Finding the strain along the line at right angles to a shortest lattice vector under uniaxial stress at which GaTe (single layer) reaches a target minimum direct gap

Which strain along the line at right angles to a shortest lattice vector under uniaxial stress gives GaTe (single layer) a minimum direct gap of 1.73 eV, within 0.01 eV? Runs with PBE+D3(BJ) in VASP are carried out until this is settled. Only the settings 0, +1, +2 and +3 % can be used in the calculations.

The first run, at 0 %, gives 1.91 eV.
An initial value above the target, obtained at the limit of the range, left settings on only one side to try. Next was +1 %: 1.82 eV.
The last two runs suggest, by a linear estimate, a setting of about +2.0 %. The closest one available is +2 %, and it yields 1.73 eV.
The result falls within the tolerance, and the search stops after three runs.